The goal is a volume per atom of 17.52 Å³ for NiAg4PdSn2 (Pm), within 0.02 Å³. We vary the biaxial strain in the (001) plane and calculate with PBEsol in CP2K. Calculations are available only at 0, +1, +2 and +3 %.

Run one uses 0 % and gives 17.13 Å³. The current result is too low. It is known that stretching a crystal usually gives it more volume. The search therefore moves to +2 %, which gives 17.38 Å³. Drawing a straight line through the last two results points to about +3.1 %. At the nearest setting, +3 %, the result is 17.53 Å³. The target is reached within the tolerance. In total, three runs were made.